Which of 8 crystals of space group Cm has a maximum zone-centre phonon frequency without LO shift of 968.88 cm⁻¹, within 20.00 cm⁻¹? Candidates are calculated one by one with CHGNet 0.3.0 in the chgnet package.

The table lists the known mean atomic mass of each candidate.

```
candidate  mean atomic mass (u)
Hf2TiNbO8                  52.1
MgCdCo4O6                  39.0
Hf2TiMoO8                  52.4
Ta3VN4O4                   59.5
Ta3SbN4O4                  65.4
CdCo2O3                    46.4
MgCdCu4O6                  40.6
W3MoO12                    52.5
```

Among crystals of space group Cm, earlier results link a higher mean atomic mass to a higher maximum zone-centre phonon frequency without LO shift in most cases. The search uses this to pick the next candidate.

Starting with Hf2TiNbO8, the maximum zone-centre phonon frequency without LO shift comes out as 728.92 cm⁻¹.

This lies below the target. A crystal with a higher mean atomic mass is tried next: Ta3VN4O4, at 59.5 u. The result is 959.20 cm⁻¹.

That matches the target of 968.88 cm⁻¹, so this crystal is the answer. Search closed after two runs.